Among 11 crystals of space group R3m, we look for a bulk modulus of 209.21 GPa within 7.00 GPa. Candidates are run one after another, with PBEsol in the unnamed plane-wave code.

Earlier calculations give the mean nearest-neighbour distance of each candidate. They are listed below.

| candidate | mean nearest-neighbour distance (Å) |
|---|---|
| Ba2ClF3 | 2.64 |
| CaB3C3 | 1.67 |
| Ta2Nb2C3 | 2.18 |
| In8As4P3N | 2.45 |
| BiSb7 | 2.93 |
| ZrSn2N4 | 2.11 |
| Ge11Pb3 | 2.53 |
| ZrAlCN | 2.18 |
| Sc3GaInN5 | 2.21 |
| Al3GaSb3P | 2.51 |
| Hg5Te2Se2S | 2.67 |

In crystals of space group R3m, a lower bulk modulus mostly goes with a larger mean nearest-neighbour distance, according to earlier results. This guides the search.

For Ta2Nb2C3, the first candidate, the bulk modulus is 283.57 GPa. Above target. In8As4P3N has a larger mean nearest-neighbour distance, 2.45 Å, and gives 63.82 GPa. A straight line through the last two results puts the target at a mean nearest-neighbour distance of about 2.27 Å. Of the remaining crystals, Sc3GaInN5 comes nearest (2.21 Å). It gives 207.78 GPa. This is the crystal we wanted. We stop here.